For TaNb4N5 (R-3m), the aim is a change in volume per atom of -0.49 %, within 0.07 %, by adjusting the pressure. Each run is calculated with MACE-MPA-0 in MACE. Runs could be performed at 1.5, 3, 4.5 and 6 GPa and at no other settings.

A first calculation at 4.5 GPa gives -1.32 %.

The value is too low, but one run cannot show the direction. A second run at 6 GPa gives -1.75 %.

Drawn through the last two runs, a straight line meets the target at about 1.6 GPa. The next run is at 1.5 GPa, the nearest setting, and gives -0.45 %.

This lies within the tolerance, and the search ends after three runs.

The runs described above are listed below in the order in which they were made.

\begin{tabular}{lr}
\hline
pressure (GPa) & change in volume (\%) \\
\hline
4.5 & -1.32 \\
6 & -1.75 \\
1.5 & -0.45 \\
\hline
\end{tabular}